The aim was a density of 4.430 g/cm³ for VBrCl (Cm), within 0.010 g/cm³, by adjusting the pressure. All runs were PBE+D3(BJ) calculations in the unnamed plane-wave code. I should mention that I'm limited to 0, 0.5, 1, 1.5 and 2 GPa, and runs at any other setting aren't possible.

A first calculation at 0 GPa came out at 4.137 g/cm³. Because pressure raises the density, a value that is too low tells you which side of the range to search. I therefore went to 0.5 GPa and got 4.224 g/cm³. Drawing a straight line through the last two results gives about 1.68 GPa for the target. The closest setting I could use was 1.5 GPa, and there the result was 4.365 g/cm³. Fitting a straight line to the last two runs points to about 1.96 GPa. The run at 2 GPa, as close to that as the settings allow, gave 4.426 g/cm³. That falls within the tolerance, so no further runs were needed.